A crystal with a density of 4.675 g/cm³, within 0.100 g/cm³, was sought among 11 crystals of space group I-4m2 that contain arsenic. The density was calculated for one candidate after another with WC in GPAW.

Known values of the mean atomic mass for all candidates are listed below.

```
candidate   mean atomic mass (u)
Al2BAsP2                    33.6
Ga3As2N                     62.2
AlB2AsP2                    30.9
In2AgAsSe2                  95.1
Ga2BAsP2                    47.9
Al3AsP2                     36.3
In2BAsP2                    62.9
AlGa2As3                    65.2
Ga3As2P                     65.0
AlIn2Sb2As                  95.8
Ga3SbAs2                    80.1
```

Among crystals of space group I-4m2 that contain arsenic, earlier results indicate that the density is mostly higher where the mean atomic mass is higher. This served as a guide in the search.

A value of 5.240 g/cm³ was obtained for AlIn2Sb2As, the first candidate. The result exceeded the target, and In2AgAsSe2, whose mean atomic mass was 95.1 u, was chosen for its lower mean atomic mass. It gave 5.721 g/cm³. The rule of thumb did not hold for In2AgAsSe2: its result lies further from the target. So more than the mean atomic mass counts, and further candidates were calculated. To bring the result down, AlGa2As3 was taken next, as its mean atomic mass of 65.2 u is lower. It gave 4.708 g/cm³. This crystal is therefore the one that was looked for, and the search was ended there.